### Hunting through crystals that contain chromium for a target bulk modulus

I had 12 crystals that contain chromium and wanted one with a bulk modulus of 255.30 GPa, give or take 9.00 GPa. Using PET-OMAD-S in UPET 0.3.1, I calculated the bulk modulus for one candidate after another.

The table below lists the mean nearest-neighbour distance for every candidate, taken from earlier calculations.

```
candidate,mean nearest-neighbour distance (Å)
NaLiCrO4 (Cmcm),1.7933
CrW3O12 (R-3),1.8588
Li6CrSiO8 (Pm),1.7318
CrW (CsCl type),2.5949
Na3LiCr2O8 (Amm2),1.8172
NaLi3Cr2O8 (C2/m),1.7725
Cr3Mo (Fm-3m),2.5145
VCr (CsCl type),2.4899
CrSi2 (P6_222),2.4538
CrReO6 (P4mm),1.7360
CrWO6 (P4/mbm),1.8364
CrW2O9 (P-3m1),1.8432
```

In earlier results for crystals that contain chromium, a larger mean nearest-neighbour distance is mostly paired with a higher bulk modulus. I used that pattern to decide which candidate to try.

The first candidate is CrWO6, and its bulk modulus comes out as 168.22 GPa. The result is below the target, so I picked CrSi2, whose mean nearest-neighbour distance is larger at 2.4538 Å. It gives 201.50 GPa. Since the value is too low, I chose CrW, with a mean nearest-neighbour distance of 2.5949 Å, which is larger. The result is 273.80 GPa. Drawing a straight line through the last two results, I expect the target near a mean nearest-neighbour distance of 2.5588 Å. The closest candidate left is Cr3Mo, at 2.5145 Å, which gives 251.44 GPa. That value is what I was looking for, so the search ends with this crystal.